### How to pick, from crystals that contain selenium, a crystal with a chosen effective hole mass

Our question: among 9 crystals that contain selenium, which one has an effective hole mass of 0.700 mₑ, to within 0.020 mₑ? Each candidate is calculated separately with PBE in FLEUR MaX-R8.1. Before these calculations, the crystal structures had been relaxed with a different method, PBE+D3(BJ). From earlier calculations, we already know the band gap of each candidate. They are listed here.

| candidate | structure | band gap (eV) |
|---|---|---|
| MoTeSe | P-6m2 | 0.587 |
| BiAsTeSe2 | R3m | 0.420 |
| ZrHf3Se2S6 | Pm | 0.557 |
| BiSbTeSe2 | R3m | 0.351 |
| In2SeS | P-3m1 | 0.562 |
| Ga4TeSe3 | P3m1 | 0.455 |
| WSeS | P-6m2 | 0.834 |
| GaIn2Se3 | C2/m | 0.803 |
| SnSeS | C2/m | 0.706 |

Earlier results tell us something helpful about crystals that contain selenium: those with a larger band gap mostly have a larger effective hole mass. We let this guide the search.

We start with GaIn2Se3. The calculation gives 0.247 mₑ. The result is below the target. Following the rule of thumb, we move to a larger band gap and choose WSeS (0.834 eV), which gives 0.709 mₑ. This is within the tolerance of the target, so this crystal is the one we were looking for.